Which biaxial strain in the (001) plane gives C (diamond) the wanted mean nearest-neighbour distance

Here is how I found the biaxial strain in the (001) plane at which C (diamond) has a mean nearest-neighbour distance of 1.548 Å, to within 0.002 Å. All runs were done with LDA in Quantum ESPRESSO 7.5. Bear in mind that the calculations can be set up at -2, -1, 0, +1 and +2 % and at no other settings.

My starting point was 0 %, and the result there was 1.531 Å. The value so far was too low, and since stretching a crystal usually moves its atoms apart, the next setting had to lie on the side that corrects this. I chose +1 %, which gave 1.540 Å.

A linear estimate from the last two runs gives roughly +1.9 %, and since +2 % is the nearest available setting, I ran that and obtained 1.549 Å. Since this lies within the tolerance, the search was complete after three runs.